The question here is which of 12 crystals of four elements has a shear modulus of 23 GPa, within 4 GPa, where the shear modulus is calculated with PET-OMAD-S in UPET one candidate at a time. From previous calculations we already know the mean nearest-neighbour distance of each candidate. These values are listed here.

| candidate | structure | mean nearest-neighbour distance (Å) |
|---|---|---|
| Si3GeSnC3 | Cm | 1.9956 |
| ZrHfTiN3 | Imm2 | 2.1856 |
| LiAuRh2Pb8 | P422 | 2.9158 |
| La2AgPtGe2 | P-6m2 | 2.7769 |
| MgPb2SeS2 | P-3m1 | 2.8251 |
| YMg2SbC | P4/mmm | 2.4441 |
| CsLaAsCl | R3m | 3.1087 |
| AlIn3Sb2N2 | Pmm2 | 2.2693 |
| TiPtSiGe | P2_1 | 2.5164 |
| Al2Ga2Se5S | Cm | 2.4038 |
| Li4Al3GaC4 | P-43m | 2.1150 |
| AlGa3InAs5 | Cm | 2.4692 |

The choice is guided by a pattern seen in earlier results for crystals of four elements: a larger mean nearest-neighbour distance mostly comes with a lower shear modulus.

1. The search begins with AlGa3InAs5, at 33 GPa.
2. The target lies below this value. The next crystal should have a larger mean nearest-neighbour distance, and TiPtSiGe, at 2.5164 Å, is chosen. Its result is 47 GPa.
3. The value for TiPtSiGe moved against the expected direction, so the mean nearest-neighbour distance is not all that counts here. We proceed with the remaining candidates. Because the result is too high, we choose La2AgPtGe2 next, whose mean nearest-neighbour distance of 2.7769 Å is larger. Its value is 33 GPa.
4. The linear estimate from the last two results is a mean nearest-neighbour distance of about 2.9630 Å, so we take LiAuRh2Pb8, whose mean nearest-neighbour distance of 2.9158 Å is nearest among those left. It gives 20 GPa.

With this result the search is complete, as this crystal is the one we set out to find.